## Searching among films with (11-20) faces for a crystal with a prescribed ionisation energy

Which of 14 films with (11-20) faces has an ionisation energy of 7.8 eV, to within 0.1 eV? To answer this, the ionisation energy is calculated candidate by candidate with PBEsol, using Quantum ESPRESSO. The following table lists the band gap of each candidate, as known from earlier calculations.

```
candidate          crystal structure    film  band gap (eV)
HgPbTeS(11-20)                   R3m   7.2 Å          1.119
Cd2AsCl(11-20)                  P3m1   6.7 Å          0.991
Mg2Zn3S5(11-20)                  R3m   7.7 Å          2.753
Ba2CaF6(11-20)                 P-3m1   6.3 Å          5.438
ScGaN2(11-20)                    R3m   8.3 Å          1.569
BaHfS3(11-20)                   P3m1   8.9 Å          1.782
Si3Ge2C(11-20)                  P3m1   3.6 Å          0.528
ZnCd4Te5(11-20)                  R3m   4.5 Å          2.033
Na4TlBrCl4(11-20)               R-3m   8.1 Å          3.506
Sn5Se4S(11-20)                  R-3m   4.2 Å          1.176
AlGa2P2N(11-20)                 P3m1   3.6 Å          2.188
NaNbO3(11-20)                    R3c  11.0 Å          2.550
Zn2HgTe2Se(11-20)               P3m1   6.4 Å          1.371
CsRbSnF6(11-20)                 P3m1   6.2 Å          5.410
```

Earlier results for films with (11-20) faces show that those with a larger band gap mostly also have a higher ionisation energy, and this guides the choice of the next candidate.

As the first candidate we take HgPbTeS(11-20). Its ionisation energy comes out at 5.0 eV. Because the last result is too low, we move to CsRbSnF6(11-20), whose band gap of 5.410 eV is larger. The calculation yields 7.8 eV. With this value inside the tolerance, the crystal sought has been found, and the search ends after two runs.